For Sc3Ir2RuP3 (Amm2), the task is to find the biaxial strain in the (010) plane at which the in-plane stress comes to 3.596 GPa, give or take 0.700 GPa. The runs were done with PET-OMAD-S in UPET 0.3.1. Since the calculations can only be done at -2, -1, +1 and +2 %, the question really comes down to which of these settings gets closest.

At -2 %, the starting point, the result is -7.281 GPa. The current result is too low, and more stretching needs more tensile stress. Putting those two together, the next setting to try was +1 %. It gave 3.268 GPa. That is close enough to 3.596 GPa, so no further runs were needed.